# Ga2SeS (single layer): mean nearest-neighbour distance controlled by share of Se replaced by Te

The mean nearest-neighbour distance of Ga2SeS (single layer) is to be brought to 2.423 Å, within 0.003 Å, by varying the share of Se replaced by Te. Each run is an r2SCAN calculation in GPAW. Only the settings 0, 25, 50, 75 and 100 % are available for runs.

First run: 0 %, giving 2.379 Å. The value from the first run, taken at an end of the range, is too low. This leaves the settings on one side only, and 50 % comes next, giving 2.407 Å. Drawing a straight line through the last two results puts the target near 79 %. The run at 75 %, the nearest setting, gives 2.421 Å. This lies within the tolerance of the target, so no further run is needed. Total: three runs.